### Choosing among point defects in crystals that contain arsenic to match a set change in volume per atom

The question here is which of 13 point defects in crystals that contain arsenic has a change in volume per atom of 1.271 %, to within 0.200 %. We calculate the change in volume per atom for one candidate at a time with PBE in VASP 6.6.1.

From previous calculations, the distance to the site's neighbours of each candidate is as follows.

| candidate | crystal structure | defect | mean distance to neighbours (Å) |
|---|---|---|---|
| Al6GaAs7 | R3m | Zn-doped, cell of 42 atoms | 2.4802 |
| LaAs | rock salt | 25% Sn | 3.1448 |
| In3BAs4 | Pm | 16.7% Fe | 2.4832 |
| In2AsN | P3m1 | 12.5% Cd | 2.1891 |
| Al2GaAs3 | I-4m2 | 6.67% S | 2.4965 |
| Al3GaB2As6 | Cm | Sn-doped, cell of 36 atoms | 2.5844 |
| CdPd5As | P4/mmm | Pb-doped, cell of 28 atoms | 2.6751 |
| Ta3Nb3As2P4 | Cm | 11.1% Hf | 2.6054 |
| Ga4As3P | P-43m | Ge-doped, cell of 32 atoms | 2.5107 |
| Al3GaAsP3 | Pmm2 | Cd-doped, cell of 32 atoms | 2.5499 |
| Al3Ga3AsP5 | Cm | Pb-doped, cell of 24 atoms | 2.6897 |
| Ga3As2P | P3m1 | Be-doped, cell of 24 atoms | 2.2629 |
| AlGa3AsP3 | Amm2 | Pb-doped, cell of 32 atoms | 2.7040 |

Previous results for point defects in crystals that contain arsenic point to a trend: a larger distance to the site's neighbours mostly comes with a larger change in volume per atom. The search follows this trend. A first calculation, for In3BAs4 with 16.7% Fe, yields a change in volume per atom of -5.379 %. Since the value is too low, a crystal with a larger distance to the site's neighbours comes next. That is LaAs with 25% Sn, at 3.1448 Å, and it yields 4.792 %. The result is too high. Choosing a smaller distance to the site's neighbours, we take Pb-doped Al3Ga3AsP5, whose distance to the site's neighbours is 2.6897 Å, and get 3.532 %. Too high, then, so we look for a smaller distance to the site's neighbours and pick Al2GaAs3 with 6.67% S (2.4965 Å). The result is 0.017 %. The last two results, taken on a straight line, reach the target at a distance to the site's neighbours of approximately 2.5654 Å. The candidate closest to this value is Cd-doped Al3GaAsP3 (2.5499 Å), for which the result is 1.301 %. That makes this the crystal we were after, and the search is complete.